This section determines the strain along [100] under uniaxial stress at which the maximum zone-centre phonon frequency without LO shift of ScNbO4 (Cmmm) reaches 785 cm⁻¹, within 2 cm⁻¹. The answer is obtained from PBEsol calculations in VASP 6.6.1. The available runs are restricted to the settings -1.6, -0.8, 0, +0.8 and +1.6 %.

The search starts at 0 %, where the result is 795 cm⁻¹. The result lies above the target. To establish the direction, a second calculation is carried out at -1.6 %, which yields 819 cm⁻¹. A straight line through the last two runs reaches the target at about +0.67 %. The nearest available setting is +0.8 %, which gives 784 cm⁻¹. The value is within the tolerance of the target, so the search stops here, after three runs in total.